# Reaching a set density in BaCaMg4As4 (P2/m) by changing the biaxial strain in the (001) plane

Target: a density of 3.84 g/cm³ for BaCaMg4As4 (P2/m), with a tolerance of 0.01 g/cm³. We vary the biaxial strain in the (001) plane and calculate each case with PBEsol in VASP 6.6.1. Any run has to use one of -2.4, -1.6, -0.8 and 0 %. Settings in between are not available.

At −1.6 % the result is 3.93 g/cm³.

The current value is too high, and stretching a crystal usually lowers its density. So the next run uses 0 %. The result is 3.85 g/cm³. That lands within the tolerance around the target 3.84 g/cm³, and we stop.